Consider Al2GeSnO6 (R3). Calculations with PBEsol in VASP are used to find the biaxial strain in the (0001) plane at which its volume per atom equals 10.182 Å³, to within 0.030 Å³. We are restricted to the settings -1.2, 0, +1.2 and +2.4 %, and no other runs can be performed.

We begin at 0 % and obtain 10.247 Å³.

At this stage the value is too high. It is known that stretching a crystal usually gives it more volume, and so the setting -1.2 % should bring the value closer to the target. The run gives 10.073 Å³.

The target of 10.182 Å³ falls between the results for -1.2 % and 0 %, two neighbouring settings, and neither of these results lies within the tolerance. The nearer is 0 %, at 10.247 Å³. If the result changed linearly between the two settings, the target would be reached at about -0.4 %.